ZnCdO2 (P3m1): the share of Cd replaced by Mg required for a prescribed density

For ZnCdO2 (P3m1), we searched for the share of Cd replaced by Mg yielding a density of 5.4 g/cm³ within 0.1 g/cm³, with each run calculated at the PBE level in Quantum ESPRESSO 7.5. Runs can be carried out only at 0, 33.3, 66.7 and 100 %, with no intermediate settings.

At 0 %, the initial run returns 6.0 g/cm³. With the first run placed at one end of the range of settings and its result too high, all remaining candidates lie on a single side. Among them, 33.3 % comes next, and it gives 5.5 g/cm³. This value is within the tolerance, so the search ends after two runs.